The aim is to find, among 11 selenium-doped crystals, one with a maximum gap near the Fermi level of 4.8 eV to within 0.1 eV. Each candidate was calculated in turn with r2SCAN+D3(BJ) in the unnamed code.

Earlier calculations give the change in volume per atom of each candidate:

```
candidate  crystal structure                      defect  change in volume (%)
CuCSN                    R3m  Se-doped, cell of 32 atoms                 1.776
Sc2S3                   Fddd  Se-doped, cell of 40 atoms                 0.565
BiI                     C2/m  Se-doped, cell of 24 atoms                -2.447
GaAgO2                Pna2_1  Se-doped, cell of 32 atoms                 3.571
LuYO2F2                  R3m  Se-doped, cell of 24 atoms                19.269
NbGaO4                  C2/m  Se-doped, cell of 36 atoms                 3.671
WMoS4                     Cm  Se-doped, cell of 36 atoms                 0.690
YN                 rock salt  Se-doped, cell of 54 atoms                 2.052
SbI3Cl8                  P-1  Se-doped, cell of 36 atoms                 0.921
GeBiTe3                P-31m  Se-doped, cell of 30 atoms                -0.892
Al4Bi2O9                Pbam  Se-doped, cell of 30 atoms                 5.552
```

Earlier results for selenium-doped crystals suggest that the maximum gap near the Fermi level is mostly larger where the change in volume per atom is larger, and the search uses this as a guide.

First up is Se-doped BiI: its maximum gap near the Fermi level comes out at 0.6 eV. The result is below the target, so we moved to Se-doped LuYO2F2, whose change in volume per atom is larger at 19.269 %. It gives 4.8 eV. This crystal matches the target of 4.8 eV, and the search stops.